Search among crystals that contain niobium by shear modulus

Among 9 crystals that contain niobium, the aim is a shear modulus of 160 GPa within 7 GPa. Candidates are calculated one after another with PET-MAD-S 1.6 in UPET. Listed below is the mean nearest-neighbour distance for each candidate, as found in earlier calculations.

| candidate | structure | mean nearest-neighbour distance (Å) |
|---|---|---|
| TaNb5N6 | Cm | 2.22 |
| La2TaNbS8 | C2 | 2.45 |
| TiNb3N4 | Imm2 | 2.20 |
| Ti2NbCN2 | I4/mmm | 2.14 |
| TaNb2N3 | R32 | 2.23 |
| NbCuPtRu | P4mm | 2.64 |
| TaNb6P7 | P-6m2 | 2.54 |
| Nb4CN2 | I4/mmm | 2.17 |
| Zr4HfNbN6 | Cm | 2.25 |

Since earlier results for crystals that contain niobium show a lower shear modulus mostly where the mean nearest-neighbour distance is larger, the candidates are chosen with this in mind.

The search begins with TaNb6P7, which gives 112 GPa. For La2TaNbS8, chosen for its smaller mean nearest-neighbour distance of 2.45 Å after a result that was too low, the calculation gives 27 GPa. Contrary to the rule of thumb, the result for La2TaNbS8 is further from the target. The mean nearest-neighbour distance alone does not settle the matter, and the search proceeds. Since the result is too low, the next candidate has a smaller mean nearest-neighbour distance. Nb4CN2, with 2.17 Å, gives 101 GPa. This is too low, so a crystal with a smaller mean nearest-neighbour distance comes next: Ti2NbCN2, whose mean nearest-neighbour distance is 2.14 Å. It gives 161 GPa. Since the result falls within the tolerance of the target, this crystal is the answer and the search ends.